Tuning the volume per atom of Si2GeN4 (Pm) by biaxial strain in the (001) plane

Using VASP 6.6.1 with PBEsol, we change the biaxial strain in the (001) plane for Si2GeN4 (Pm) until its volume per atom lies within 0.030 Å³ of 10.869 Å³. No setting other than -1.5, 0, +1.5 and +3 % can be run.

The first run, at 0 %, gives 11.081 Å³.

So far the result is too high, and stretching a crystal usually gives it more volume. The search therefore moves to -1.5 % and obtains 10.877 Å³.

That meets the target 10.869 Å³ within the tolerance. Search complete after two runs.